Using PBE in Quantum ESPRESSO, we calculate the minimum direct gap of 11 crystals that contain arsenic one by one until a value of 0.54 eV, within 0.09 eV, is found.

For each candidate, the mean atomic mass is available in advance, as listed below.

| candidate | mean atomic mass (u) |
|---|---|
| Al3GaAs2P2 (Pmm2) | 45.31 |
| Ga10SbAsP8 (Pm) | 57.09 |
| Ga2BAsN4 (Pm) | 35.15 |
| AlIn3As2P2 (R3m) | 72.90 |
| HgAs2O6 (P-31m) | 49.60 |
| TlAsF6 (R-3) | 49.16 |
| AlGa2As3 (P6_3mc) | 65.20 |
| PbAs2O6 (P-31m) | 50.34 |
| Al2GaAs2P (Cm) | 50.75 |
| Al2In4As3P3 (P3m1) | 69.24 |
| Al4GaAs5 (I-4) | 55.23 |

The choice of candidates follows a trend from earlier results for crystals that contain arsenic: a higher mean atomic mass mostly comes with a smaller minimum direct gap. For HgAs2O6, the first candidate, the minimum direct gap comes out as 1.04 eV. The value is too high. We therefore turn to Al4GaAs5, whose mean atomic mass is higher at 55.23 u, and obtain 1.43 eV. The value for Al4GaAs5 lies further from the target than expected from the mean atomic mass. This shows that the mean atomic mass is not all that counts. The search proceeds. Being above the target, the result calls for a higher mean atomic mass. The next candidate, AlGa2As3 at 65.20 u, gives 0.50 eV. With a result matching 0.54 eV, this crystal is the one sought, identified after three runs.